Crystals of space group P4/mmm that contain oxygen and the search for a wanted maximum atomic spin moment

The task is to find, among 10 crystals of space group P4/mmm that contain oxygen, a crystal with a maximum atomic spin moment of 1.7 μB within 0.1 μB. We use LAK in VASP and treat the candidates one by one. A relaxation with PBE precedes these calculations and fixes the crystal structures.

For each candidate, the density of states near the Fermi level is already known from previous calculations. The table collects these values.

| candidate | DOS within 0.2 eV of the Fermi level (states/eV per atom) |
|---|---|
| BaFeCO2 | 0.15 |
| BaCr2Bi2O | 0.25 |
| CaFe2PbO6 | 0.11 |
| Sr2Ni2O5 | 0.61 |
| CoAgO2 | 0.40 |
| CaFeCO2 | 0.19 |
| SrFeCO2 | 0.18 |
| Ba2TaFeO6 | 0.09 |
| PrTiSO2 | 0.80 |
| Ca2FeSbO6 | 0.08 |

The choice of the next candidate follows a trend seen in earlier results for crystals of space group P4/mmm that contain oxygen: a higher density of states near the Fermi level mostly comes with a smaller maximum atomic spin moment. We begin with CaFeCO2, which gives 3.0 μB. This result is too high, so we turn to a crystal with a higher density of states near the Fermi level: Sr2Ni2O5, whose density of states near the Fermi level is 0.61 states/eV per atom. It gives 1.5 μB. We are below the target and move to CoAgO2, whose density of states near the Fermi level of 0.40 states/eV per atom is lower. This gives 2.7 μB. This search does not reach its target of 1.7 μB. After three runs, the results and the guiding rule confine the density of states near the Fermi level of the wanted crystal to values between 0.40 states/eV per atom and 0.61 states/eV per atom, a range that no untried candidate occupies. The value nearest to it is 1.5 μB, obtained for Sr2Ni2O5.